### Finding the pressure that gives OsO2 (rutile) a chosen linear thermal expansion coefficient at 300 K

Using PET-OMAD-S in UPET 0.3.1, we look for the pressure that brings the linear thermal expansion coefficient at 300 K of OsO2 (rutile) to 1.9 ×10⁻⁶/K, within 0.1 ×10⁻⁶/K. The set of possible runs is fixed: 0, 2.5, 5 and 7.5 GPa.

The first run, at 0 GPa, gives 2.4 ×10⁻⁶/K. With the first run at the end of the available range and its result too high, the search can only move one way. Next is 5 GPa, which gives 1.6 ×10⁻⁶/K. The linear estimate based on the last two results is about 3.1 GPa, so the next run is at 2.5 GPa, the nearest available setting. It gives 1.9 ×10⁻⁶/K. The result lies within the tolerance, which ends the search after three runs.

The table below lists every run described above, in the order they were carried out.

| pressure (GPa) | linear thermal expansion at 300 K (×10⁻⁶/K) |
|---|---|
| 0 | 2.4 |
| 5 | 1.6 |
| 2.5 | 1.9 |